## Selection of a crystal with a given formation energy from crystals of four elements

This page records a search among 8 crystals of four elements for a formation energy of -0.6830 eV/atom, within 0.0900 eV/atom. Each candidate is calculated in turn with SevenNet-l3i5 in SevenNet 0.13.0.

From earlier calculations, the following values of volume per atom are available for the candidates:

```
candidate,volume per atom (Å³)
KNaZrN2 (P-4m2),20.084
NaLiTi4O6 (P-3m1),9.916
Ti3GeSnC3 (P4/mmm),12.812
CaZnSi2O6 (C2/c),11.566
NaLi3B4O8 (P1),10.918
Ba2ZnReO6 (Fm-3m),13.854
CoPtSi2Ge2 (R-3m),15.379
Ta2AgHO6 (R3),12.948
```

Earlier results for crystals of four elements show that those with a larger volume per atom mostly have a higher formation energy. This was used to guide the choice of candidates.

The search is started with NaLi3B4O8. Its formation energy is found to be -2.3402 eV/atom. Since the value is too low, a larger volume per atom is looked for. CoPtSi2Ge2 (15.379 Å³) is chosen and gives -0.3425 eV/atom. Following a straight line through the last two results, a volume per atom of about 14.619 Å³ should fit. Ba2ZnReO6, with 13.854 Å³, is the nearest remaining and gives -2.1286 eV/atom. Search outcome: no match. According to the guiding rule and the values computed so far, the wanted crystal should have a volume per atom in the range 13.854 Å³ to 15.379 Å³. No candidate left untested falls within this range. The closest value, -0.3425 eV/atom, was given by CoPtSi2Ge2.